Finding the biaxial strain in the (001) plane that gives Te11Se (C2) a chosen volume per atom

Using PBEsol in the unnamed plane-wave code, we search for the biaxial strain in the (001) plane at which the volume per atom of Te11Se (C2) comes to 31.27 Å³, allowing a deviation of 0.04 Å³. The setting must come from the list -2, -1, 0, +1 and +2 %, as these are the only values at which a run is possible.

We start the search at +2 %, which gives 31.92 Å³. So far the value is too high. Given that stretching a crystal usually gives it more volume, the search turns to +1 %, where the calculation yields 31.67 Å³. The last two runs, joined by a straight line, point to roughly -0.6 %. We choose -1 %, the nearest available setting, and find 31.27 Å³. This meets the target 31.27 Å³ within the tolerance and ends the search after three runs.